**Tuning the uniaxial stress of NbC (WC type) by strain along [0001] under uniaxial stress**

For NbC (WC type), we search for the strain along [0001] under uniaxial stress that gives a uniaxial stress of -3.55 GPa within 0.70 GPa. The runs use SevenNet-0 in SevenNet. Calculations are available only at -1.6, -0.8, +0.8 and +1.6 %.

The first run, at +1.6 %, gives 7.34 GPa. The current result is too high. It is known that more stretching needs more tensile stress. The search therefore moves to -0.8 %, which gives -3.75 GPa. The result lies within the tolerance. The search ends after two runs.